**Looking through crystals with the antifluorite structure for a given minimum direct gap**

Our task is to find, among 13 crystals with the antifluorite structure, a crystal with a minimum direct gap of 3.996 eV, within 0.100 eV. Each candidate gets its own G0W0@PBE calculation in VASP 6.6.1. We don't relax the structures in these runs. That step uses PBEsol, a different method, and happens first.

Here is the mean atomic mass for all the candidates, known before we begin:

\begin{tabular}{lr}
\hline
candidate & mean atomic mass (u) \\
\hline
Rb2Se & 83.30 \\
Mg2Si & 25.56 \\
K2Pt & 91.09 \\
Li2S & 15.31 \\
Na2S & 26.01 \\
K2S & 36.75 \\
Li2O & 9.96 \\
Li2Se & 30.95 \\
Rb2Te & 99.51 \\
Rb2S & 67.67 \\
Li2Te & 47.16 \\
Na2Se & 41.65 \\
Be2C & 10.01 \\
\hline
\end{tabular}

We lean on a trend from earlier results. In crystals with the antifluorite structure, the ones with a higher mean atomic mass mostly show a smaller minimum direct gap, and that tells us where to look.

The first candidate is Rb2Te, which gives 3.633 eV. Too low. We move to a lower mean atomic mass and take K2Pt, whose mean atomic mass is 91.09 u. It gives 2.523 eV. The result for K2Pt moves away from the target, against the rule of thumb, so mean atomic mass is not all that matters. We keep searching. Since we're below the target, we try Rb2S, with its lower mean atomic mass of 67.67 u. It gives 4.059 eV. That is the one we want, so we stop the search after three runs.